Finding the strain along [100] under uniaxial stress that gives Zr2InCo2 (P4/mbm) a chosen density

This search looks for the strain along [100] under uniaxial stress that gives Zr2InCo2 (P4/mbm) a density of 8.419 g/cm³, to within 0.007 g/cm³. Each run is a PBEsol calculation in VASP. The possible settings are -3, -1.5, 0, +1.5 and +3 %. Values between them were not calculated.

A first calculation at 0 % yields 8.400 g/cm³. The last result was too low. In general, stretching a crystal usually lowers its density. This led to −1.5 % as the next setting, with a result of 8.434 g/cm³. The search found no setting within the tolerance. The target of 8.419 g/cm³ falls between the results for −1.5 % and 0 %. No setting lies between these two. The best result is that for −1.5 %, 8.434 g/cm³. A linear estimate puts the target at about −0.8 %.